### Target ionisation energy: a search among films with (100) faces

Candidates: 16 films with (100) faces. Wanted: an ionisation energy of 5.45 eV, tolerance 0.10 eV. The ionisation energy is computed candidate by candidate with r2SCAN in VASP. Geometry relaxation was done separately, using PBEsol. The band gap of each candidate is known from earlier calculations. The table below lists them.

| candidate | crystal structure | film | band gap (eV) |
|---|---|---|---|
| In2BSb3(100) | Imm2 | 6.3 Å | 0.171 |
| CuAgS(100) | Cmcm | 7.8 Å | 1.728 |
| WO3(100) | P4/ncc | 13.2 Å | 1.359 |
| Hf3SiO8(100) | Cmmm | 9.9 Å | 2.295 |
| Al5As4P(100) | I-4 | 17.8 Å | 0.506 |
| SrZnNF(100) | P4/nmm | 3.7 Å | 1.175 |
| GaIn4Sb5(100) | Imm2 | 6.8 Å | 0.300 |
| Si3GeC2(100) | Imm2 | 8.0 Å | 0.366 |
| MgGeO3(100) | C2/m | 18.5 Å | 3.440 |
| Ga2PN(100) | Pmn2_1 | 7.0 Å | 2.309 |
| Si3Sn2C(100) | Imm2 | 11.2 Å | 0.208 |
| MgZnHg3Te5(100) | Imm2 | 9.1 Å | 1.321 |
| ZrO2(100) | P4_2/nmc | 5.4 Å | 3.049 |
| ZrTiO4(100) | C2/m | 10.1 Å | 2.392 |
| Y2Si3N4O3(100) | P-42_1m | 11.4 Å | 2.021 |
| Al2GaAs3(100) | I-4m2 | 6.0 Å | 0.502 |

Earlier results for films with (100) faces show a trend. Those with a larger band gap mostly have a higher ionisation energy. This guides the choice of the next candidate. Candidate 1 is MgGeO3(100). The calculated ionisation energy is 8.30 eV. The result is above the target. WO3(100) has a smaller band gap (1.359 eV) and is tried next. It gives 8.99 eV. Unexpected: WO3(100) ends up further from the target. The band gap is not the whole story. The search continues. Since the result was too high, we chose In2BSb3(100), with a smaller band gap of 0.171 eV. It gave 4.66 eV. By a straight line through the last two points, the target lies at a band gap of about 0.388 eV. The next pick is Si3GeC2(100) (0.366 eV), which gives 5.37 eV. The target was 5.45 eV. This crystal meets it. No further candidates are needed.